# Target surface energy within films with (110) faces: candidate search

Sought is the crystal among 9 films with (110) faces with a surface energy of 2.143 J/m², within 0.070 J/m². The surface energy is calculated one candidate at a time with LDA in VASP. For each candidate, the mean nearest-neighbour distance from previous calculations is shown in the table below.

| candidate | crystal structure | film | mean nearest-neighbour distance (Å) |
|---|---|---|---|
| GaN(110) | zinc blende | 6.3 Å | 1.8680 |
| CuAsN2(110) | I-42d | 9.6 Å | 1.8279 |
| GaSb(110) | zinc blende | 6.4 Å | 2.6229 |
| FeCoRuSi(110) | F-43m | 8.0 Å | 2.3907 |
| AlP(110) | zinc blende | 7.7 Å | 2.3222 |
| AlIr(110) | CsCl type | 10.5 Å | 2.5301 |
| CsCl(110) | CsCl type | 14.0 Å | 3.4110 |
| PbSe(110) | rock salt | 4.4 Å | 2.7942 |
| ZnTe(110) | zinc blende | 8.5 Å | 2.5605 |

Earlier results for films with (110) faces show that those with a larger mean nearest-neighbour distance mostly have a lower surface energy. This is used to guide the choice of candidates.

A surface energy of 0.424 J/m² is obtained for ZnTe(110), the first candidate.

The result is too low. GaN(110), whose mean nearest-neighbour distance is smaller at 1.8680 Å, follows and gives 2.151 J/m².

The search among the crystals ends here, since this one fulfils the condition.